The question is which of 11 crystals that contain tin has a mean nearest-neighbour distance of 2.080 Å, within 0.030 Å. The mean nearest-neighbour distance is calculated with PET-MAD-S 1.6 in UPET, one candidate at a time.

The candidates and their known mean atomic masses are as follows.

| candidate | structure | mean atomic mass (u) |
|---|---|---|
| InAgSn | half-Heusler | 113.80 |
| InPtSn | half-Heusler | 142.87 |
| TiSi4SnC4 | P3m1 | 32.70 |
| InNiAu2Sn | P3m1 | 137.23 |
| SiGe6Sn | Pm | 72.82 |
| CoCuSn2 | P-3m1 | 89.97 |
| SnPb3F12 | P4/mmm | 60.52 |
| HfSnC2 | P-4m2 | 80.31 |
| Si2GeSn | P31m | 61.88 |
| HfSn3O8 | Pmmm | 55.22 |
| Cd4SiSnO8 | I-4 | 51.74 |

Earlier results cover crystals that contain tin. Within this group, the mean nearest-neighbour distance is mostly larger when the mean atomic mass is higher. This trend guides the next choice.

The first calculation is for HfSnC2. The result is 2.180 Å. Too high. The next pick is Si2GeSn, whose mean atomic mass is lower, at 61.88 u. It gives 2.432 Å. The rule of thumb fails for Si2GeSn. Its result lies further from the target. Other factors besides the mean atomic mass matter. Since the value is too high, TiSi4SnC4 follows. Its mean atomic mass of 32.70 u is lower. The calculation gives 1.971 Å. A linear estimate from the last two results gives a mean atomic mass of about 39.60 u. The closest remaining candidate is Cd4SiSnO8, with 51.74 u. Its result is 1.912 Å. The step to Cd4SiSnO8 went the wrong way. The mean atomic mass is therefore not the only factor. Since the value is too low, SnPb3F12 follows. Its mean atomic mass of 60.52 u is higher. The calculation gives 2.073 Å. The condition is fulfilled by this crystal. No further candidates are examined.